## Target change in volume per atom for Ni8Si3Ge (Imm2): search over pressure

The search looks for the pressure that brings the change in volume per atom of Ni8Si3Ge (Imm2) to -2.9 % within 0.1 %, using MACE-MPA-0 calculations in MACE 0.3.16. The available settings are 2, 4, 6 and 8 GPa. Runs at other settings are not possible.

The search starts at 8 GPa with a result of -3.7 %.

The first run used an end of the available range and gave a value below the target. Only settings on one side remain, so 4 GPa is run next. It gives -2.0 %.

Drawing a straight line through the last two runs puts the target at about 6.1 GPa. The run at 6 GPa, nearest to it, gives -2.9 %.

With this result inside the tolerance, the search for -2.9 % is complete.